### Which of the crystals of space group R-3m has the wanted band gap

Target: band gap equal to 6.745 eV within 0.200 eV, among 9 crystals of space group R-3m. Method r2SCAN, code GPAW 26.7.0, one candidate per run. Geometries come from an earlier relaxation with PBE.

Known beforehand for each candidate is its mean atomic mass:

| candidate | mean atomic mass (u) |
|---|---|
| K6CrIrF12 | 35.3 |
| NaScF4 | 24.0 |
| SnC | 65.4 |
| In2AsP | 83.9 |
| Zn2SeS | 60.4 |
| AlCu2Ag | 65.5 |
| LiGaF4 | 25.4 |
| Li4CdP2 | 28.9 |
| AgBiSe2 | 118.7 |

Previous results for crystals of space group R-3m say that a higher mean atomic mass mostly means a smaller band gap, at least within this group. The search relies on that. The calculated band gap of Zn2SeS, the first candidate, is 0.000 eV. Since the value is too low, a lower mean atomic mass is needed. NaScF4, with 24.0 u, gives 6.748 eV. This crystal meets the target within the tolerance. Total: two runs.